Tuning the film height of TiClO (single layer) by biaxial strain in its plane

The aim was to find the biaxial strain in its plane at which TiClO (single layer) attained a film height of 5.071 Å within 0.010 Å. Calculations were performed with MACE-MPA-0 in MACE. Only the settings -2.4, -1.2, 0, +1.2 and +2.4 % were available for the calculations.

The first run, at -2.4 %, gave 5.161 Å.

An extreme setting was used first, and its result was too high. This left settings on one side only. Of these, -1.2 % was calculated next, with a result of 5.069 Å.

This value fell within the tolerance, so the search was concluded after two runs.